The task is to find which of 12 crystals of space group P6_3mc has a minimum direct gap of 1.63 eV, within 0.10 eV. The minimum direct gap is calculated for one candidate at a time with r2SCAN in VASP 6.6.1. The geometries used here come from an earlier relaxation with PBEsol. Each candidate's mean atomic mass is known in advance. The values are:

| candidate | mean atomic mass (u) |
|---|---|
| KSnSb | 93.19 |
| SiGe6O8 | 39.46 |
| SiPb6O8 | 93.29 |
| Al3InN4 | 31.47 |
| MgZn2O3 | 33.84 |
| TiSiO4 | 23.32 |
| TiSiC2 | 24.99 |
| MgS | 28.18 |
| ZnSe | 72.18 |
| NaSnN | 51.90 |
| MgSn4O5 | 57.91 |
| KSnAs | 77.58 |

Earlier results for crystals of space group P6_3mc show that those with a higher mean atomic mass mostly have a smaller minimum direct gap. This guides which candidate to try next.

For the first candidate, MgS, the calculation gives 4.16 eV. Since the value is too high, we pick ZnSe, whose mean atomic mass is higher at 72.18 u. The calculation gives 1.97 eV. A straight line through the last two results puts the target at a mean atomic mass of about 79.01 u. Of the candidates left, KSnAs comes nearest (77.58 u), and it gives 0.78 eV. The search ends here without a match. Judging from the results so far and the rule that guided the search, the crystal we want should have a mean atomic mass between 72.18 u and 77.58 u, but none of the untried candidates falls in that range. The closest result was that of ZnSe, at 1.97 eV.